We sought, among 13 films with (100) faces, one with a maximum atomic spin moment of 3.125 μB, within 0.100 μB. The maximum atomic spin moment was calculated for one candidate at a time, using PBEsol in VASP 6.6.1.

Earlier calculations provide the mean nearest-neighbour distance for every candidate, as given below.

\begin{tabular}{lrrr}
\hline
candidate & crystal structure & film & mean nearest-neighbour distance (Å) \\
\hline
Ni4Pt(100) & C2/m & 10.8 Å & 2.421 \\
FeNi2Pd(100) & I4/mmm & 7.3 Å & 2.476 \\
Co4NiPt2(100) & C2/m & 8.5 Å & 2.414 \\
Fe2Ni5(100) & C2/m & 10.0 Å & 2.407 \\
TlFeNiS2(100) & I-4m2 & 5.5 Å & 2.285 \\
HfCoNiSi2(100) & I-4m2 & 5.5 Å & 2.311 \\
FeMoSi2(100) & P2\_1 & 14.0 Å & 2.340 \\
Nd2CuO4(100) & I4/mmm & 3.9 Å & 2.079 \\
MnFeNi3(100) & – & 7 Å, Mn at the surface & 2.411 \\
ZrCoNiSi2(100) & I-4m2 & 7.4 Å & 2.309 \\
FeNi2Pd2Pt(100) & C2 & 6.5 Å & 2.536 \\
FeCoNi3(100) & – & 7 Å, Co at the surface & 2.388 \\
FeCo(100) & Cmmm & 6.9 Å & 2.363 \\
\hline
\end{tabular}

For films with (100) faces, earlier results indicate that the maximum atomic spin moment is mostly larger where the mean nearest-neighbour distance is larger. This served as a guide in the search.

We began with Fe2Ni5(100), whose maximum atomic spin moment comes out as 2.736 μB. Next, Ni4Pt(100) was chosen for its larger mean nearest-neighbour distance of 2.421 Å, since the previous value was too low. It yields 0.754 μB. This step, to Ni4Pt(100), went against the rule of thumb, indicating that the mean nearest-neighbour distance alone does not decide. The search was continued. With the value below the target, we turned to FeNi2Pd2Pt(100), whose mean nearest-neighbour distance is larger at 2.536 Å, giving 3.121 μB. No other candidates were needed, because this crystal meets the target of 3.125 μB within the tolerance.